Here we search for the biaxial strain in the (001) plane that brings the mean nearest-neighbour distance of TaNb2C3 (Immm) to 2.230 Å, to within 0.001 Å. Each trial is a calculation with PBEsol in SIESTA. Only 0, +0.5, +1 and +1.5 % are available as settings for the runs, and any answer must be chosen from among them.

A first run at 0 % gives us 2.217 Å.

Since the result so far is too low and since stretching a crystal usually moves its atoms apart, the sensible next step is +1 %. Running it gives 2.227 Å.

A linear estimate from the last two runs points to roughly +1.30 %. The nearest setting we can use is +1.5 %, which gives 2.230 Å.

This is close enough to 2.230 Å to count as a match, so no further runs are needed. In total we made three runs.